Finding the share of S replaced by Se that sets the band gap of BiSI (Pnma)

For BiSI (Pnma), the share of S replaced by Se is adjusted until the band gap comes to 1.91 eV, within 0.01 eV. The band gap is calculated with r2SCAN in GPAW. Runs are available only at 0, 25, 50, 75 and 100 %.

Run one is at 0 % and gives 2.17 eV.

The starting setting was the most extreme one available. Its value exceeded the target. Settings on the far side do not exist, so the search moved the other way. With 50 %, the value is 1.91 eV. This is within the tolerance of the target, so the search stops.